For 10 crystals that contain chlorine, the question is which one has an effective electron mass of 0.35 mₑ, give or take 0.03 mₑ. The effective electron mass of each candidate is calculated in turn with PBEsol in the unnamed plane-wave code. For each candidate, the minimum direct gap is already known from earlier calculations:

```
candidate            minimum direct gap (eV)
Cs4HfGeCl12 (R-3m)                      2.56
GaCl2 (Pnna)                            3.41
Cs2Pb2Br3Cl3 (Pmmm)                     1.51
In4I2BrCl (Cm)                          0.92
K2BrClO6 (R3m)                          4.32
Li5BrCl4 (I4/mmm)                       5.89
Ba5Br8Cl2 (P4/n)                        4.34
Na3Ag2Cl5 (Immm)                        1.98
Ag5PS4Cl2 (Amm2)                        1.58
Lu2Cl3F3 (P-6m2)                        4.36
```

The choice of candidates follows a pattern seen in earlier results for crystals that contain chlorine: a larger minimum direct gap mostly comes with a larger effective electron mass. For In4I2BrCl, the first candidate, the result is 0.18 mₑ. That is too low, so a crystal with a larger minimum direct gap comes next: Ag5PS4Cl2, with 1.58 eV. It gives 0.22 mₑ. A linear estimate from the last two results gives a minimum direct gap of about 3.72 eV. With 3.41 eV, GaCl2 is the closest of the remaining crystals, and it yields 0.93 mₑ. Drawing a straight line through the last two points, the target lies near a minimum direct gap of 1.92 eV. The closest candidate left is Na3Ag2Cl5, at 1.98 eV, with a result of 0.35 mₑ. That makes it the crystal sought, and the search stops after four runs.